Runs with PBEsol in Quantum ESPRESSO determine at which biaxial strain in the (001) plane the minimum optical phonon frequency of SrCl2 (fluorite) comes to 150.5 cm⁻¹, within 1.0 cm⁻¹. The available settings are limited to -2, -1, 0, +1 and +2 %.

The first run, at 0 %, gives 140.9 cm⁻¹. This is too low, and one run does not show which way to go. A second run at +1 % gives 135.0 cm⁻¹. A straight line through the two latest results meets the target near -1.6 %, so -2 % is run next. It gives 150.8 cm⁻¹. This lies within the tolerance, and the search is complete.

The runs described above are collected below in the order performed.

| strain (%) | min. optical phonon at Γ (cm⁻¹) |
|---|---|
| 0 | 140.9 |
| 1 | 135.0 |
| -2 | 150.8 |